Suppose we need Sr3HfTiO7 (I4mm) with a strain normal to the plane of 1.502 %, within 0.100 %. Which biaxial strain in the (110) plane achieves this? Calculations with PBEsol in VASP will tell. Calculations are available only at the following settings: -2, -1, +1 and +2 %.

A first calculation at +2 % returns -1.366 %. Recall that a crystal that is stretched in a plane usually gets thinner across it. The value so far being too low, the next run takes -1 %, and the result is 0.717 %. From a linear estimate based on the last two results, the target lies near -2.1 %. At -2 %, the closest setting, the result is 1.455 %. That value lies close enough to the target of 1.502 %, and the search stops after three runs.